We looked for the strain along [010] under uniaxial stress that brings the minimum direct gap of Ga3InN4 (Pm) to 0.864 eV (tolerance 0.005 eV), calculating with PBE in VASP. We can carry out calculations at -2, -1, 0, +1 and +2 %, and at no other settings.

We started at 0 %, which gives 0.825 eV. That is too low, and one run does not show which way to go, so we tried +1 % next, which gives 0.847 eV. Drawing a straight line through the last two results suggests about +1.8 %. The nearest setting we can use is +2 %, giving 0.864 eV. That meets the tolerance, and the search finishes after three runs.